This search covers 12 films that contain oxygen. The goal is an electron affinity of 5.910 eV within 0.200 eV, and we calculate candidates one at a time using HSE06@PBE in GPAW. For the structures, we relied on a prior relaxation with LDA. The table below lists the band gap for each candidate, taken from earlier calculations.

| candidate | crystal structure | film | band gap (eV) |
|---|---|---|---|
| LiAsO3(11-20) | R-3 | 9.6 Å | 4.8 |
| CaZrO3(11-20) | P3m1 | 3.5 Å | 5.2 |
| Na4Br2O(001) | I4/mmm | 7.3 Å | 3.8 |
| SiPbO4(100) | Pmn2_1 | 6.0 Å | 1.8 |
| HfSiO4(010) | Cmmm | 12.9 Å | 3.6 |
| Li2ZrMoO6(11-20) | R-3 | 7.6 Å | 3.9 |
| MgSiO3(11-20) | R-3 | 7.1 Å | 5.4 |
| CaMoO4(001) | I4_1/a | 13.8 Å | 5.2 |
| GeO2(101) | rutile | 9.6 Å | 2.9 |
| ZrHfO4(100) | Pmmn | 3.5 Å | 5.5 |
| MgCd3O4(110) | – | 14 Å, Mg at the surface | 1.5 |
| LiNb2HO6(0001) | – | 9 Å, H at the surface | 5.3 |

Earlier results for films that contain oxygen show that those with a larger band gap mostly have a smaller electron affinity, which helps choose where to look next.

We start with MgSiO3(11-20), which gives an electron affinity of 2.565 eV. That is too low, so a crystal with a smaller band gap is next: GeO2(101), whose band gap is 2.9 eV. It gives 5.934 eV. This crystal meets the requirement, which finishes the search after two runs.